The task is to find which of 12 crystals that contain selenium has a maximum zone-centre phonon frequency without LO shift of 251.85 cm⁻¹, within 8.00 cm⁻¹. The maximum zone-centre phonon frequency without LO shift is calculated for one candidate at a time with MACE-MPA-0 in MACE 0.3.16. The table below gives the known mean atomic mass of every candidate.

| candidate | structure | mean atomic mass (u) |
|---|---|---|
| MgPb2SeS2 | Imm2 | 96.97 |
| Mg6ZnCdSe8 | C2/m | 59.71 |
| TiPbSeO2 | P4/mmm | 73.21 |
| Cd3SnSe2S2 | P3m1 | 84.75 |
| KZr2BiSe6 | P4/mmm | 90.44 |
| ScCuSeO | Pmm2 | 50.87 |
| Cd2TeSe | P4/mmm | 107.85 |
| Sn2Pb2Te3Se | P4/mmm | 139.20 |
| MgPb2TeSe2 | Imm2 | 120.71 |
| NaLiMn2Se4 | Pm | 56.96 |
| Cd5PbTe5Se | P3m1 | 123.85 |
| MgHgSe2 | R3m | 95.71 |

For crystals that contain selenium, earlier results indicate that the maximum zone-centre phonon frequency without LO shift is mostly lower where the mean atomic mass is higher. This trend is used to select the next candidate.

For the first candidate, Mg6ZnCdSe8, the maximum zone-centre phonon frequency without LO shift comes out as 284.12 cm⁻¹.

Since the value exceeds the target, the search moves to a higher mean atomic mass and takes TiPbSeO2 (73.21 u). Its result is 339.81 cm⁻¹.

For TiPbSeO2, the result departs from the target instead of approaching it. This indicates that the mean atomic mass does not account for everything. The search continues nonetheless. Since the value exceeds the target, the search moves to a higher mean atomic mass and takes MgPb2SeS2 (96.97 u). Its result is 230.58 cm⁻¹.

From the last two results, a linear estimate locates the target at a mean atomic mass of about 92.34 u. KZr2BiSe6, at 90.44 u, is the closest candidate left and gives 228.94 cm⁻¹.

The value for KZr2BiSe6 runs counter to the rule of thumb and moves away from the target. Factors other than the mean atomic mass evidently contribute, and further candidates are examined. With the value too low, the next choice is Cd3SnSe2S2, whose mean atomic mass of 84.75 u is lower. The calculation gives 251.99 cm⁻¹.

This meets the target within the tolerance, and the crystal sought is thus identified.